Selecting one of the crystals of two elements by its effective electron mass

The target is an effective electron mass of 0.39 mₑ with a tolerance of 0.02 mₑ, among 11 crystals of two elements. Calculations use PBEsol in Elk, one candidate at a time. All structures were taken from an earlier relaxation with PBE. Each candidate's band gap is already available from earlier calculations, as shown here.

| candidate | structure | band gap (eV) |
|---|---|---|
| CdSe | wurtzite | 0.41 |
| Cs3Sb | Fm-3m | 0.53 |
| CaSe | rock salt | 1.99 |
| Y2O3 | P-3m1 | 4.07 |
| CaO | rock salt | 3.56 |
| CaTe | rock salt | 1.50 |
| Sn3As4 | P-43m | 0.31 |
| CaS | rock salt | 2.26 |
| MgO | rock salt | 4.41 |
| AlN | wurtzite | 3.95 |
| CdS | wurtzite | 0.97 |

Earlier results for crystals of two elements show that those with a larger band gap mostly have a larger effective electron mass. This guides the choice.

The search starts with Cs3Sb, which yields 0.14 mₑ. This is too low, so the next candidate has a larger band gap: CaS, at 2.26 eV. It gives 0.42 mₑ. A straight line through the last two results puts the target at a band gap of about 2.07 eV. Of the remaining candidates, CaSe comes nearest (1.99 eV) and gives 0.39 mₑ. CaSe meets the target with 0.39 mₑ, after three runs.